### A screen of crystals that contain cadmium for a chosen transverse speed of sound

Using UPET with PET-MAD-S 1.6, we go through 9 crystals that contain cadmium, one at a time, to find a transverse speed of sound of 1.92 km/s within 0.07 km/s.

Here is the volume per atom of each candidate, as found in earlier calculations.

<table>
<tr><th>candidate</th><th>structure</th><th>volume per atom (Å³)</th></tr>
<tr><td>HgCdSe2</td><td>R3m</td><td>29.324</td></tr>
<tr><td>MgCdO2</td><td>P4/mmm</td><td>11.548</td></tr>
<tr><td>CdHg3SeS3</td><td>Amm2</td><td>26.820</td></tr>
<tr><td>ZnCd3Te2Se2</td><td>Fmm2</td><td>30.230</td></tr>
<tr><td>Mg10Al3Cd</td><td>Cm</td><td>21.359</td></tr>
<tr><td>Cs2CdPbBr6</td><td>Fm-3m</td><td>37.727</td></tr>
<tr><td>Cd2Pb2Sb3P</td><td>C2</td><td>33.785</td></tr>
<tr><td>Cd2SnS3</td><td>P2_1/m</td><td>21.603</td></tr>
<tr><td>ZnCdTeSe</td><td>P3m1</td><td>28.683</td></tr>
</table>

Among crystals that contain cadmium, a larger volume per atom has mostly gone with a lower transverse speed of sound in earlier results, which helps us decide what to try.

First up is CdHg3SeS3. Its transverse speed of sound is 1.37 km/s.

The value falls short, so we look for a smaller volume per atom. Mg10Al3Cd has 21.359 Å³ and gives 3.08 km/s.

That is too high, so the next candidate should have a larger volume per atom: Cd2SnS3, with 21.603 Å³. It gives 2.27 km/s.

This search ends without a hit. The guiding rule, together with the three runs made, suggests a volume per atom somewhere from 21.603 Å³ to 26.820 Å³, yet every candidate left to try sits outside that range. The nearest value came from Cd2SnS3, at 2.27 km/s.